Goal: find, among 10 crystals that contain molybdenum, a crystal whose density of states near the Fermi level is 0.585 states/eV per atom within 0.010 states/eV per atom. Calculations use WC in Elk, one candidate at a time. Relaxation of the structures was done separately, with r2SCAN, ahead of these runs.

Already available for every candidate is the mean atomic mass, listed here.

| candidate | structure | mean atomic mass (u) |
|---|---|---|
| MoB | Cmcm | 53.38 |
| TiMoN2 | P-3m1 | 42.96 |
| NbMoN2 | P-3m1 | 54.22 |
| NbMoSi4 | P4/mmm | 50.20 |
| NbMoAs4 | Cm | 81.42 |
| WMo3 | R-3m | 117.92 |
| TiMoSi4 | P4/mmm | 42.69 |
| Ta2MoC3 | P-3m1 | 82.31 |
| NbMo2 | CdI2 type | 94.94 |
| Ti2NiMo | P4/mmm | 62.59 |

Among crystals that contain molybdenum, a higher mean atomic mass has mostly gone with a higher density of states near the Fermi level in earlier results, so the choice is made with that in mind.

The search starts with Ta2MoC3, whose density of states near the Fermi level comes out at 0.423 states/eV per atom. With the value too low, NbMo2 comes next for its higher mean atomic mass of 94.94 u, and it gives 0.546 states/eV per atom. The result lies below the target, so the search moves to a higher mean atomic mass. WMo3, at 117.92 u, gives 0.581 states/eV per atom. Close enough to 0.585 states/eV per atom. This crystal is the one, found after three runs.